We want to find the pressure at which the volume per atom of K2TeOF4 (Cmcm) reaches 17.333 Å³, within 0.100 Å³. To answer this, we run calculations with r2SCAN in VASP 6.6.1. Only the settings 0, 1.5, 3 and 4.5 GPa are open to us for calculations.

We begin with a run at 4.5 GPa, which gives 15.256 Å³. The current value is too low, and pressure lowers the volume per atom. The next setting is therefore 3 GPa. It returns 15.771 Å³. The last step goes in the right direction but not far enough, so we move on to 0 GPa. This gives 17.324 Å³. The result falls within the tolerance, so no further run is needed.